Target density of ZnCdTeSe (P3m1): determination of the biaxial strain in the (10-10) plane

Calculations with PET-OMat-S in UPET determine the biaxial strain in the (10-10) plane at which the density of ZnCdTeSe (P3m1) comes to 5.19 g/cm³, within 0.01 g/cm³. Settings other than -1.5, 0, +1.5 and +3 % are not available.

The search begins at -1.5 %, giving 5.46 g/cm³. So far the value is too high, and stretching a crystal usually lowers its density. This points to 0 %, which gives 5.37 g/cm³. By a straight line through the last two results, the target lies at about +3.0 %. Run at the nearest setting, +3 %: 5.18 g/cm³. The target 5.19 g/cm³ is met within the tolerance, which ends the search after three runs.

Below, the same runs appear in the order in which they were carried out.

| strain (%) | density (g/cm³) |
|---|---|
| -1.5 | 5.46 |
| 0 | 5.37 |
| 3 | 5.18 |